Target: mean nearest-neighbour distance of GaBP2 (P3m1) equal to 2.085 Å, within 0.002 Å. The biaxial strain in the (0001) plane needed is found from PBEsol calculations in VASP. No settings other than 0, +1.2, +2.4 and +3.6 % can be run.

The first run is made at 0 %. Result: 2.074 Å. Because stretching a crystal usually moves its atoms apart, and the value obtained so far is too low, the search was moved to +2.4 %. This run gave 2.094 Å. By a straight line through the two latest results, the target lies at about +1.3 %. The run at +1.2 %, nearest to it, gives 2.084 Å. This meets the target of 2.085 Å within the tolerance. No further runs were made.